The aim is to find the strain along [001] under uniaxial stress at which RbBr (rock salt) has a volume per atom of 40.1 Å³ (tolerance 0.1 Å³). Calculations were run with r2SCAN+D3(BJ) in GPAW 26.7.0. The available settings are limited to -3, -2, -1 and 0 %.

The search begins at 0 %, which yields 40.4 Å³.

The value so far is too high. Since stretching a crystal usually gives it more volume, the next run used -1 %, which gave 40.1 Å³. The setting -1 % gives 40.1 Å³, which is close enough to 40.1 Å³. This concludes the search, after two runs.